Among 13 crystals of three elements, we look for one with a minimum direct gap of 1.2 eV, within 0.2 eV. The minimum direct gap is calculated with PBEsol using SIESTA 5.4.2, for one candidate after another. These calculations start from structures that had been relaxed with r2SCAN, not with the method used for the values themselves. The mean atomic mass is already known for every candidate and is listed in the table below.

| candidate | mean atomic mass (u) |
|---|---|
| NbSbO4 (P2_1/c) | 46.44 |
| TaAlO4 (I4_1md) | 45.32 |
| Ti5SiN8 (F-43m) | 27.11 |
| Al3Ga4Sb7 (R3m) | 86.58 |
| YAl4N5 (C2/m) | 26.69 |
| TlSbO3 (R-3) | 74.83 |
| HfSiO4 (P2) | 45.10 |
| AlBO3 (R-3c) | 17.16 |
| Ba2SnO4 (I4/mmm) | 65.34 |
| HfSiO4 (I4_1md) | 45.10 |
| MgSO4 (Cmcm) | 20.06 |
| WSnO5 (Pmc2_1) | 54.65 |
| TaBiO4 (P-4m2) | 75.65 |

Since earlier results for crystals of three elements show that a higher mean atomic mass mostly goes with a smaller minimum direct gap, we can use the mean atomic mass to guide the choice.

Our first choice is WSnO5, and its minimum direct gap turns out to be 1.5 eV.

This is above the target. A higher mean atomic mass should help. Ba2SnO4 has a mean atomic mass of 65.34 u, and its result is 2.9 eV.

The rule of thumb does not hold for Ba2SnO4, whose result lies further from the target. Clearly more than the mean atomic mass counts here, and we continue. Because the last result is too high, Al3Ga4Sb7 is chosen next for its higher mean atomic mass, 86.58 u. It yields 0.4 eV.

A straight line through the last two results puts the target at a mean atomic mass of about 79.78 u. Of the remaining candidates, TaBiO4 comes nearest, with 75.65 u, and gives 1.3 eV.

That is close enough to 1.2 eV, and the search ends with this crystal.